The problem is to find which of 11 crystals of space group P3m1 has a density of states near the Fermi level of 0.324 states/eV per atom, within 0.020 states/eV per atom. The density of states near the Fermi level is calculated with optB88-vdW in CP2K 2026.2, for one candidate at a time. The geometries were not optimized anew: they had been relaxed beforehand with PBE+D3(BJ). We have at our disposal the mean atomic mass of each candidate, listed in the table below.

| candidate | mean atomic mass (u) |
|---|---|
| PtTeSe | 133.9 |
| Ga2Au2Se3S | 100.3 |
| Pt3Se5S | 112.5 |
| NbSnSeS3 | 64.5 |
| Ti2TeS3 | 53.3 |
| Zr2TeS3 | 67.7 |
| TaWSe3S | 105.6 |
| Ga2Ag2Se3S | 78.0 |
| Pt2Se3S | 109.9 |
| ReMoSeS3 | 76.2 |
| ReMoTe2S2 | 100.2 |

Since earlier results for crystals of space group P3m1 show that a higher mean atomic mass mostly accompanies a lower density of states near the Fermi level, we let the mean atomic mass guide the choice.

1. The search starts at Ga2Au2Se3S, whose calculated density of states near the Fermi level is 0.574 states/eV per atom.
2. This is too high, so a crystal with a higher mean atomic mass is taken next: PtTeSe, with a mean atomic mass of 133.9 u. It gives 0.313 states/eV per atom.

The value is within the tolerance of the target, and this crystal is the one sought.